This record asks which of 11 crystals of space group P-1 has a band gap of 0.91 eV, to within 0.09 eV. The band gap is calculated for one candidate at a time with PBEsol in GPAW 26.7.0. Structures were taken as relaxed with PBE prior to the calculations reported here. Each candidate's mean atomic mass, known in advance, is as follows.

| candidate | mean atomic mass (u) |
|---|---|
| CoCuAs2P2 | 56 |
| Sc2AlGaN4 | 30 |
| MgMoH2O5 | 22 |
| TiTlAsSe5 | 90 |
| Na4SeO5 | 25 |
| Na2NiH4Se2O10 | 22 |
| Y2TaNbO8 | 48 |
| SiGe2SnO8 | 35 |
| ScAl2Ga2N5 | 31 |
| CoCuP4 | 41 |
| CoCuAs4 | 70 |

Earlier results for crystals of space group P-1 show that those with a higher mean atomic mass mostly have a smaller band gap, and this guided the choice of candidates.

The first candidate is Na2NiH4Se2O10, with a band gap of 1.24 eV.

Too high. Moving to a higher mean atomic mass, the search takes Sc2AlGaN4, at 30 u, which returns 0.95 eV.

The result lies within the tolerance, which makes this the crystal being looked for.